Calculations with PET-OMAD-S, performed in UPET, are used to locate the pressure at which Sr2MoO4 (I4/mmm) has a density of 6.075 g/cm³, within 0.010 g/cm³. Calculations are available only at the following settings: 0, 2, 4 and 8 GPa.

An initial run is made at 0 GPa, and it gives 5.785 g/cm³.

It is well established that pressure raises the density. As the current result was too low, the setting 2 GPa was the sensible next choice, and it returned 5.863 g/cm³.

On a linear estimate from the last two runs, the target lies near 7.4 GPa. The nearest setting on offer is 8 GPa, with a result of 6.077 g/cm³.

That is close enough to the target of 6.075 g/cm³, so the search stops after three runs.